Out of 11 crystals of space group Cm, we want the one with a Young's modulus of 359.81 GPa, give or take 10.00 GPa. Each candidate gets its own PET-OMat-S run in UPET 0.3.1. Earlier calculations gave the volume per atom for every candidate. The table lists them.

| candidate | volume per atom (Å³) |
|---|---|
| Ga3In2Sb4As | 31.115 |
| Si2SnC3 | 12.361 |
| Sc4Al3N7 | 10.339 |
| W3Mo2N5 | 10.293 |
| CoNi2Pt4IrSi8 | 14.056 |
| GaIn2N3 | 14.549 |
| Al5GaP5N | 18.863 |
| AlGaIn2Sb3As | 31.414 |
| CoCu4Ag | 12.691 |
| In6SbAs5 | 30.788 |
| AlGa5N6 | 11.563 |

Earlier results for crystals of space group Cm show a pattern. Those with a larger volume per atom mostly have a lower Young's modulus. We use that to pick the next candidate.

1. The first run is Ga3In2Sb4As, and it gives 61.08 GPa.
2. The value is too low, so we move to a smaller volume per atom. We take W3Mo2N5 (10.293 Å³) and get 354.88 GPa.

That is close enough to 359.81 GPa. We are done after two runs.